This search covers 14 crystals that contain nitrogen. It seeks a density of 9.65 g/cm³ (tolerance 0.40 g/cm³) and calculates it with LDA in GPAW for one candidate at a time. The mean atomic mass of each candidate is already known:

```
candidate          mean atomic mass (u)
TaMo2N3 (P-6m2)                      69
ScInN2 (P4/nmm)                      47
YScAlN3 (P3m1)                       34
AlBN2 (P-6m2)                        16
Li4IN (R-3m)                         28
HfTiCN (P4/mmm)                      63
ScGaN2 (P3m1)                        36
ZnGeN2 (Pna2_1)                      42
La2ZrS2N2 (P-6m2)                    66
Ti2N2O (I4/mmm)                      28
Ta2VN3 (P-6)                         76
ZnGeN2 (P3m1)                        42
AlPN2 (R3m)                          21
RbKH4N2 (Pm)                         20
```

Earlier results show a pattern for crystals that contain nitrogen. Those with a higher mean atomic mass mostly also have a higher density, which guides the next pick.

1. For ZnGeN2 (P3m1), the first candidate, the result is 6.17 g/cm³.
2. Too low. Next comes HfTiCN, with a higher mean atomic mass of 63 u, giving 9.92 g/cm³.

This is the crystal the search was for, and no further candidate is checked.